The task is to find, among 10 crystals of three elements, one with a shear modulus of 23.46 GPa, within 5.00 GPa. Candidates are calculated one by one with LAK in VASP 6.6.1.

Below are the candidates with their mean nearest-neighbour distance, taken from earlier calculations.

| candidate | structure | mean nearest-neighbour distance (Å) |
|---|---|---|
| Sc3InN4 | Pm-3m | 2.2916 |
| HfPbO3 | cubic perovskite | 2.2450 |
| Li4I3Br | Pm-3m | 2.9928 |
| CaSnO3 | cubic perovskite | 2.1830 |
| Al4SbAs3 | Pmm2 | 2.5129 |
| SrZrO3 | cubic perovskite | 2.2607 |
| RbAlO2 | Fd-3m | 2.1379 |
| Ca2TeSe | P4/mmm | 3.1128 |
| KTaO3 | cubic perovskite | 2.1726 |
| Li2IBr | P4/mmm | 2.9024 |

Among crystals of three elements, those with a larger mean nearest-neighbour distance mostly have a lower shear modulus. We use this trend to choose the next candidate.

For the first candidate, Li4I3Br, the shear modulus is 12.95 GPa. The result is below the target, so we pick a crystal with a smaller mean nearest-neighbour distance. This is Al4SbAs3, with 2.5129 Å. It yields 43.78 GPa. A straight line through the last two results puts the target at a mean nearest-neighbour distance of about 2.8292 Å. Of the remaining candidates, Li2IBr comes nearest, at 2.9024 Å. It gives 14.02 GPa. The range from 2.5129 Å to 2.9024 Å is where the wanted mean nearest-neighbour distance should lie. That range follows from the results so far and the rule that guided the search. It contains no untried candidate. The closest result was 14.02 GPa, for Li2IBr. The search ends here without a match.